At what biaxial strain in the (11-20) plane does the Drude plasma energy of LiTiS2 (P-3m1) reach 3.868 eV, to within 0.006 eV? We answer this with calculations using PBEsol in Quantum ESPRESSO. Calculations are possible at -0.8, 0, +0.8 and +1.6 %, but not at any setting in between.

Starting at 0 %, we obtain 3.893 eV. This lies above the target, and one point alone does not tell us which way to move. At +0.8 % we obtain 3.865 eV. This result is close enough to the target, so no further runs are needed.